**Searching among crystals of space group F-43m that contain nitrogen for a chosen effective electron mass**

Which of 9 crystals of space group F-43m that contain nitrogen has an effective electron mass of 0.41 mₑ, within 0.01 mₑ? To answer this, PBEsol calculations are run in VASP on one candidate after another. For each candidate, the minimum direct gap is already known from earlier calculations. These values are listed below.

```
candidate	minimum direct gap (eV)
ZrSi5N8	3.42
Si5PbN8	2.38
HfSn5N8	0.79
TiSn5N8	1.08
HfSi5N8	3.38
GeSn5N8	0.37
Si4GePbN8	1.95
ZrSi4GeN8	3.14
SiGe5N8	1.91
```

For crystals of space group F-43m that contain nitrogen, it is known from earlier results that the minimum direct gap and the effective electron mass mostly rise together: those with a larger minimum direct gap tend to have a larger effective electron mass. This served as a guide in choosing.

The search begins with GeSn5N8, for which the calculation gives 0.10 mₑ.

This is too low, so a crystal with a larger minimum direct gap is tried next: ZrSi4GeN8, whose minimum direct gap is 3.14 eV. It gives 0.30 mₑ.

The value falls short of the target, and the search therefore moves to a larger minimum direct gap. For ZrSi5N8, with a minimum direct gap of 3.42 eV, the result is 0.50 mₑ.

By a linear estimate from the last two runs, the target lies at a minimum direct gap of about 3.29 eV. The calculation for the nearest remaining candidate, HfSi5N8 with 3.38 eV, gives 0.49 mₑ.

The search therefore ends here. Following the guiding rule and the values computed so far, a minimum direct gap between 3.14 eV and 3.38 eV would be expected for the crystal sought, although no untried candidate falls between these two values. The nearest result, against a target of 0.41 mₑ, was 0.49 mₑ for HfSi5N8.